## A target minimum direct gap among crystals of three elements

Among 8 crystals of three elements, one with a minimum direct gap of 2.545 eV, within 0.100 eV, is sought. Candidates are calculated one at a time with MS-B86bl in VASP. The structures used here had earlier been relaxed with HSE06.

Already available for each candidate is its mean atomic mass, as follows.

| candidate | structure | mean atomic mass (u) |
|---|---|---|
| BiFeO3 | R3c | 62.56 |
| MgSiP2 | I-42d | 28.58 |
| HgZnTe2 | I-42d | 130.29 |
| GaSiO3 | P-31m | 29.16 |
| ZnSiN2 | Pna2_1 | 30.37 |
| Sr2TiO4 | I4/mmm | 41.01 |
| Cd2SeS | I-42d | 83.96 |
| ZnGeO3 | Pnma | 37.20 |

The choice rests on earlier results for crystals of three elements, in which a higher mean atomic mass mostly comes with a smaller minimum direct gap.

The first calculation, for ZnSiN2, gives 3.845 eV. That is too high, so a crystal with a higher mean atomic mass comes next: BiFeO3, with 62.56 u. It gives 1.604 eV. By a straight line through the last two results, the target lies at a mean atomic mass of roughly 49.04 u. Next is Sr2TiO4 (41.01 u), with a result of 2.588 eV. Its result matches the target of 2.545 eV within the tolerance, and the search stops after three runs.